We search 9 crystals that contain antimony for a shear modulus of 11.30 GPa, allowing a tolerance of 1.00 GPa. Each candidate is treated individually with SevenNet at the SevenNet-0 level.

Previously calculated values of the formation energy are available for all candidates and are reported in the table that follows.

\begin{tabular}{lrr}
\hline
candidate & structure & formation energy (eV/atom) \\
\hline
Ni3Sn2Sb2 & C2/m & -0.24 \\
LiYbRhSb & F-43m & -0.77 \\
CsRbSb2O6 & Fm-3m & -1.35 \\
Ga3InSb2P2 & R3m & -0.20 \\
Al3GaSbAs2P & Pm & -0.40 \\
In5Sb2P3 & I-4m2 & -0.14 \\
AlInBiSb & R3m & -0.03 \\
Ga5InSb6 & R3 & -0.13 \\
Ti2FeCoSb2 & R3m & -0.59 \\
\hline
\end{tabular}

Among crystals that contain antimony, previous calculations indicate that a higher formation energy generally accompanies a lower shear modulus, and the selection is made accordingly.

1. For the first candidate, Ga3InSb2P2, the calculation yields 18.97 GPa.
2. With the result too high, AlInBiSb is selected for its higher formation energy (-0.03 eV/atom). Its calculated value is 11.56 GPa.

Its result meets the target of 11.30 GPa, so this is the crystal that was looked for.